## Minimum direct gap among crystals of three elements

We looked for a crystal among 12 crystals of three elements whose minimum direct gap is 1.096 eV, with a tolerance of 0.100 eV. Each candidate was calculated in turn with sX-LDA in VASP. The structures we used were relaxed beforehand with a different method, r2SCAN. The table below lists the mean atomic mass of each candidate, which we already know.

```
candidate     structure  mean atomic mass (u)
Zn5Se4S             R3m                  67.5
Cd2HgTe3           P3m1                 134.7
BeSnP2            I-42d                  47.4
Ba2GeO4          I4/mmm                  58.8
CuInS2            I-42d                  60.6
SiSn6O8           F-43m                  57.9
RuPSe            P2_1/c                  70.3
Zn3CdS4            Pmm2                  54.6
KNbO3              P4mm                  36.0
CsNbO3             P4mm                  54.8
CuInS2            P-4m2                  60.6
TiNiGe     half-Heusler                  59.7
```

To pick candidates, we used a trend from earlier results for crystals of three elements. There, a higher mean atomic mass mostly comes with a smaller minimum direct gap. We started with CuInS2 (I-42d), which gives 1.281 eV. This is too high, so next we tried a crystal with a higher mean atomic mass: Zn5Se4S, whose mean atomic mass is 67.5 u. It gives 2.300 eV. The result for Zn5Se4S is further from the target than before, which the rule of thumb did not predict. The mean atomic mass is only part of the story, and the search goes on. Since the value exceeds the target, the next candidate was chosen with a higher mean atomic mass. This is RuPSe, at 70.3 u, and the result was 1.194 eV. This crystal fits the target of 1.096 eV, and the search ends after three runs.